This page follows a search among 11 crystals that contain sulfur for a band gap of 0.469 eV, within 0.020 eV. Each candidate gets its own revPBE calculation in GPAW.

We start from the mean atomic mass, already known for all candidates:

| candidate | structure | mean atomic mass (u) |
|---|---|---|
| MgPbSeS | R3m | 86 |
| ZnIn4HgS8 | F-43m | 70 |
| ZnCdSeS | Pmm2 | 72 |
| Pb4TeSe2S | I4/mmm | 143 |
| BiHS | P4/nmm | 81 |
| CdZnS2 | P-4m2 | 60 |
| PbS | rock salt | 120 |
| KNbS3 | R3m | 46 |
| MgPb2SeS2 | Immm | 97 |
| Cd4Se3S | P-43m | 90 |
| Pb2SeS | P4/mmm | 131 |

Earlier results for crystals that contain sulfur suggest a rule of thumb. If the mean atomic mass is higher, the band gap is mostly smaller, and this steers the search.

For CdZnS2, the first candidate, we get 1.413 eV. The result is too high. Next comes Pb4TeSe2S, whose mean atomic mass is higher at 143 u, and it yields 0.356 eV. A straight line through the last two results puts the target at a mean atomic mass of about 134 u. Of the crystals left, Pb2SeS comes nearest, with 131 u. It gives 0.449 eV. This crystal meets the target of 0.469 eV, so the search ends after three runs.